My goal was a mean nearest-neighbour distance of 2.3716 Å for Hf3AlN (Cmcm), within 0.0010 Å, by adjusting the share of Hf replaced by Zr. I did the calculations in the unnamed code at the PBEsol level. Of all the settings, only 0, 33.3, 66.7, 83.3 and 100 % are open to me for runs.

My first run, at 100 %, gave 2.3758 Å.

The value from my first run was too high, and that run had used the last setting available in that direction. That left one side only, so I tried 83.3 % and got 2.3714 Å.

That falls within the tolerance, so I did not need further runs. It took two runs in all.

Exactly 2.3716 Å should be reached near 84.1 %, interpolating between the results.